We searched 13 crystals of space group P1 for a band gap of 1.4 eV (within 0.1 eV). The band gap of each candidate was computed in turn with HSE06@PBE in GPAW. Before the calculations reported here, each structure was relaxed with PBE. Below, the candidates are listed together with their known mean atomic mass.

```
candidate,mean atomic mass (u)
HfSi2GeN4O2,39.53
Y2Al2GaInN6,41.70
MgZn2HgSe2S2,72.21
Al3Ga2InN6,34.94
SiGeC2O8,21.06
WO3,57.96
AlGa2In3AsP5,61.72
CsRbSb4S8,68.71
CsRbSn4Br5Cl5,79.37
Cs4Ga3BSe12,84.96
AlIn5WO12,51.42
Al3In3AsP5,54.60
ZrSi4GeN8,27.73
```

For crystals of space group P1, earlier results indicate that the band gap is mostly smaller where the mean atomic mass is higher. We rely on this when choosing candidates. Calculating Al3In3AsP5 first, we find a band gap of 2.1 eV. The result exceeds the target, which points to a higher mean atomic mass. We therefore take AlGa2In3AsP5 (61.72 u) and obtain 1.4 eV. The result falls within the tolerance, so this is the crystal the search was after.